Here is the search for an effective electron mass of 0.388 mₑ, within 0.020 mₑ, among 10 crystals of space group Cm. The effective electron mass was calculated for one candidate at a time, with GLLB-SC in GPAW. The structures had already been relaxed with r2SCAN before any of these calculations. For each candidate, the band gap is known from earlier work, and I've listed it below.

| candidate | band gap (eV) |
|---|---|
| Cd2Bi2S4IBr | 3.142 |
| MgCd3HgSe5 | 1.350 |
| Zn4TeSeS2 | 1.747 |
| Cd5SnSeS5 | 2.182 |
| BaMgI2F2 | 4.990 |
| Sc2Al3BN6 | 4.963 |
| Ge2Bi2Se5 | 0.879 |
| ZnCd3HgSe5 | 0.943 |
| YScIn2N4 | 2.203 |
| Zn2CdHgTe4 | 0.832 |

I chose candidates with one trend in mind: in earlier results for crystals of space group Cm, those with a larger band gap tend to have a larger effective electron mass. Ge2Bi2Se5 was calculated first and gave an effective electron mass of 0.197 mₑ. Too low, so I moved to a crystal with a larger band gap, namely YScIn2N4 (2.203 eV), which gave 0.187 mₑ. With YScIn2N4 the search went backwards, despite the rule of thumb, so the band gap evidently isn't everything. Since the result is below the target, I picked Cd2Bi2S4IBr, whose band gap is larger, at 3.142 eV. It came out at 0.384 mₑ. So this is the crystal in question, and the search ended after three runs.